**Search over biaxial strain in the (010) plane for a given volume per atom of Al4NiPt2Ru (Cmmm)**

This search determines the biaxial strain in the (010) plane that gives Al4NiPt2Ru (Cmmm) a volume per atom of 13.47 Å³ within 0.01 Å³. Each run is an r2SCAN calculation in VASP. The available settings are limited to -2, -1, 0, +1 and +2 %.

Starting at 0 %, the result is 13.38 Å³.

The value so far is too low. Since stretching a crystal usually gives it more volume, the next setting is +2 %, which gives 13.47 Å³.

This meets the target within the tolerance. The search ends after two runs.